**On the strain along [0001] under uniaxial stress needed for a given mean nearest-neighbour distance in Al2Cu4Pt (R3m)**

Calculations with PET-OMAD-S in UPET 0.3.1 are used to find at which strain along [0001] under uniaxial stress the mean nearest-neighbour distance of Al2Cu4Pt (R3m) comes to 2.5152 Å, within 0.0020 Å. Runs could be performed at -1.6, -0.8, 0, +0.8 and +1.6 % and at no other settings.

To begin with, a run at 0 % gives 2.5352 Å. Here the value was too high, and stretching a crystal usually moves its atoms apart. The next setting chosen on that basis was -0.8 %, giving 2.5249 Å. A straight line through the last two runs reaches the target at about -1.55 %. The nearest available setting is -1.6 %, which gives 2.5145 Å. Since this is within the tolerance of the target value, the search was complete after three runs.

All of the runs just described appear in the table below, arranged in the order they were performed.

\begin{tabular}{lr}
\hline
strain (\%) & mean nearest-neighbour distance (Å) \\
\hline
0 & 2.5352 \\
-0.8 & 2.5249 \\
-1.6 & 2.5145 \\
\hline
\end{tabular}